For TiTaSi2 (P-6m2), the biaxial strain in the (010) plane is to be found at which the Fermi velocity equals 6.3 ×10⁵ m/s to within 0.2 ×10⁵ m/s. The question is answered by calculations with LDA, using SIESTA. No settings other than -3.6, -2.4, -1.2 and 0 % were considered in the calculations.

The value obtained in the first run, at 0 %, is 6.6 ×10⁵ m/s.

A value that was too high was obtained in the first run, which used one of the two extreme settings. The remaining candidates all lay on one side, and -1.2 % was taken next. The result was 5.8 ×10⁵ m/s. Although 6.3 ×10⁵ m/s is bracketed by the results for -1.2 % and 0 %, which are neighbouring settings, neither result is close enough to it. No finer setting is available. The best result is 6.6 ×10⁵ m/s, for 0 %, and linear interpolation puts the target at about -0.4 %.